Searching crystals that contain aluminium for a given transverse speed of sound

Which of 11 crystals that contain aluminium has a transverse speed of sound of 3.768 km/s, within 0.040 km/s? The transverse speed of sound is calculated with PBEsol in GPAW, one candidate at a time. Values of volume per atom, known from earlier calculations, are as follows for each candidate.

```
candidate           volume per atom (Å³)
AlGaIn2SeS3 (Pm)                    21.9
Al3Ir (Cu3Au type)                  14.2
Al8As7P (Pmm2)                      22.6
AlB2Sb3 (Imm2)                      21.1
Al3GaFe2 (C2)                       12.7
Al4SbAs3 (Pmm2)                     24.4
TiAlWC (P-3m1)                      13.3
MgAl4CdO8 (F-43m)                   10.1
Al2InSbP2 (I-4m2)                   24.7
Al3SbAs2 (Imm2)                     24.9
InAlN2 (P-4m2)                      12.8
```

For crystals that contain aluminium, earlier results suggest that a larger volume per atom usually comes with a lower transverse speed of sound, so the choice follows that trend. For AlB2Sb3, chosen first, the result is 3.186 km/s. This is too low, so a crystal with a smaller volume per atom is taken next: Al3Ir, with 14.2 Å³. It gives 2.870 km/s. The result for Al3Ir departs from the expected trend and takes the value away from the target, so the volume per atom cannot be all that matters. The search continues. Since the value falls short of the target, we turn to a crystal with a smaller volume per atom, MgAl4CdO8 (10.1 Å³). Its result is 4.283 km/s. From a linear estimate, the target corresponds to a volume per atom of roughly 11.6 Å³. We therefore calculate Al3GaFe2, whose volume per atom of 12.7 Å³ is nearest to this, and obtain 3.939 km/s. Joining the last two results by a straight line gives a volume per atom of about 14.0 Å³ for the target. Among those left, TiAlWC is closest, at 13.3 Å³, and it gives 3.805 km/s. This matches the target of 3.768 km/s within the tolerance. The crystal sought has been found.